**Which of the crystals that contain calcium has the wanted density of states near the Fermi level?**

This search looks among 10 crystals that contain calcium for a density of states near the Fermi level of 1.4 states/eV per atom within 0.1 states/eV per atom. Candidates are taken one by one, and each is calculated with revPBE in SIESTA 5.4.2. The atomic positions and cell shapes had already been relaxed with PBEsol, not with the method used for these calculations. The mean atomic mass of each candidate is already known and is listed below.

```
candidate	structure	mean atomic mass (u)
CaTi2Pb2	P4/nmm	110.0
CaTiAsBr	Pmm2	60.7
CaTa2Pb2	P4/nmm	163.3
Ca2CuO3	Immm	31.9
CaFeSO	P6_3mc	36.0
CaTiAsI	Pmm2	72.4
SrCaVO4	I4mm	34.7
CaTiAsCl	Pmm2	49.6
CaZr2Pb2	P4/nmm	127.4
CaHf2Pb2	P4/nmm	162.3
```

The choice is guided by earlier results for crystals that contain calcium, in which a higher mean atomic mass mostly goes with a higher density of states near the Fermi level.

CaTiAsCl is the first candidate. Its result is 0.5 states/eV per atom. Since the result is below the target, the next candidate should have a higher mean atomic mass. We choose CaZr2Pb2 (127.4 u), which gives 1.2 states/eV per atom. A linear estimate from the last two results places the target near a mean atomic mass of 149.6 u. The nearest remaining candidate is CaHf2Pb2 (162.3 u), which yields 1.1 states/eV per atom. CaHf2Pb2 does not follow the rule of thumb, since its result lies further from the target. So the mean atomic mass is not all that counts, and the search continues. Since the result is below the target, the next candidate should have a higher mean atomic mass. We choose CaTa2Pb2 (163.3 u), which gives 1.4 states/eV per atom. The result is within the tolerance, so this is the crystal we were looking for.